## Finding the biaxial strain in the (001) plane that gives Ga3In2Sb5 (I-4m2) a chosen density

At which biaxial strain in the (001) plane does the density of Ga3In2Sb5 (I-4m2) reach 5.535 g/cm³, within 0.005 g/cm³? Calculations with PET-OMat-S+D3(BJ) in UPET 0.3.1 answer this. The choice is limited to 0, +0.8, +1.6 and +2.4 %, since runs are possible only there.

At 0 %, the first run gives 5.575 g/cm³. +0.8 % comes next and gives 5.537 g/cm³. It was chosen because the value so far is too high and stretching a crystal usually lowers its density. The result is within the tolerance, and no further run is needed.